Finding the biaxial strain in the (001) plane that gives ZrTiZn2O6 (C2/m) a chosen volume per atom

The question here is at which biaxial strain in the (001) plane the volume per atom of ZrTiZn2O6 (C2/m) reaches 12.512 Å³, within 0.030 Å³. We answer it with PBE calculations in the unnamed code. The list of possible settings is short: -2, -1, 0, +1 and +2 %. Nothing outside that list can be run.

Starting at 0 %, we get 12.813 Å³. The value so far is too high. We know that stretching a crystal usually gives it more volume, so the next setting should be on the side this points to. That is -1 %, and it gives 12.662 Å³. The linear estimate from the last two runs is about -2.0 %. We take -2 %, the nearest setting we have, which gives 12.502 Å³. This result is close enough to the target of 12.512 Å³, which ends the search.